Search among 11 films that contain phosphorus for an ionisation energy of 4.918 eV, within 0.050 eV. Each candidate is calculated separately with WC, using GPAW 26.7.0. The crystal structures had been relaxed with r2SCAN beforehand. For each candidate, the band gap is already available from previous calculations:

```
candidate	crystal structure	film	band gap (eV)
In3AsP2(11-20)	P3m1	8.4 Å	1.089
Al4InSb4P(100)	I-4	9.6 Å	0.520
AlInAsP(100)	Pmn2_1	8.2 Å	1.373
CaZn2P2(11-20)	P-3m1	8.0 Å	1.283
Cd2PCl(11-20)	R3m	10.8 Å	0.837
GaInP2(11-20)	P3m1	10.0 Å	1.383
Ga2PN(11-20)	P3m1	7.0 Å	1.095
B3AsP2(11-20)	P3m1	9.8 Å	0.429
Ga2InP3(110)	Cmc2_1	11.6 Å	1.500
Ga5As2P3(100)	C2	17.5 Å	1.055
Ba2TlPCl2(11-20)	P-6m2	8.9 Å	0.491
```

Among films that contain phosphorus, a larger band gap has mostly gone with a higher ionisation energy in earlier results. The search uses this as a guide. The first candidate is AlInAsP(100). Its ionisation energy comes out at 5.405 eV. The value is above the target. The next candidate, In3AsP2(11-20), has a smaller band gap of 1.089 eV and yields 5.117 eV. A straight line through the last two results puts the target at a band gap of about 0.893 eV. Of the remaining candidates, Cd2PCl(11-20) comes nearest (0.837 eV). It gives 4.935 eV. The tolerance is met, and the search ends with this crystal.